Using SevenNet-l3i5 in SevenNet, we calculate the formation energy of 10 crystals that contain tungsten one at a time until we find one that reaches -0.1261 eV/atom within 0.0200 eV/atom.

To steer the search we use the mean atomic mass, which is already known for every candidate, as shown in the table below.

```
candidate  structure  mean atomic mass (u)
CaW2PbS6      P4/mmm                 80.73
W3SiGe5         Fmm2                104.75
NbVW2           C2/m                127.88
Hf2AlW2C3      P-3m1                 98.46
VWGe            I4mm                102.47
NbCr2WN2      P4/nmm                 68.13
Nb2WMo3         Cmm2                109.58
CuW             R-3m                123.69
TiWSi2Ge2       F222                 72.19
HfNbW2N4        P3m1                 86.89
```

Among crystals that contain tungsten, a higher mean atomic mass has mostly gone together with a higher formation energy in earlier results. We use this trend to decide which candidate to try next.

1. Beginning with NbVW2, we find a formation energy of -0.0538 eV/atom.
2. Since the result is too high, CuW comes next. Its mean atomic mass of 123.69 u is lower. The calculation gives 0.4952 eV/atom.
3. The rule of thumb fails for CuW, whose result lies further from the target, and this reminds us that the mean atomic mass is not the only influence. We carry on with the search. Since the result is too high, HfNbW2N4 comes next. Its mean atomic mass of 86.89 u is lower. The calculation gives -0.6927 eV/atom.
4. If we draw a straight line through the last two results, the target falls at a mean atomic mass of roughly 104.44 u. The closest remaining candidate is W3SiGe5, at 104.75 u, which yields -0.0222 eV/atom.
5. The straight line through the two most recent results reaches the target at a mean atomic mass of about 101.98 u. Choosing the nearest remaining crystal, VWGe with 102.47 u, we find -0.1203 eV/atom.

The result lies close enough to the target of -0.1261 eV/atom, and this crystal is therefore the one sought.